The question is at what pressure the lattice parameter a of Ti3SnS8 (P-4m2) equals 4.171 Å, give or take 0.010 Å. Each run is a SevenNet-0 calculation in SevenNet. The choice is limited to 0, 5, 10 and 20 GPa. Settings in between can't be run.

The first run, at 5 GPa, gives 4.203 Å. The value so far is too high. Since pressure usually shortens the lattice parameters, the next setting to try is 20 GPa. It gives 4.085 Å.

The linear estimate from the last two runs is about 9.1 GPa. The closest available setting is 10 GPa, and it gives 4.150 Å. No setting meets the target. 5 GPa and 10 GPa are neighbours, and 4.171 Å lies between their results, but neither is within the tolerance. The closest is 10 GPa, at 4.150 Å. A straight line between the two reaches 4.171 Å at about 8.0 GPa.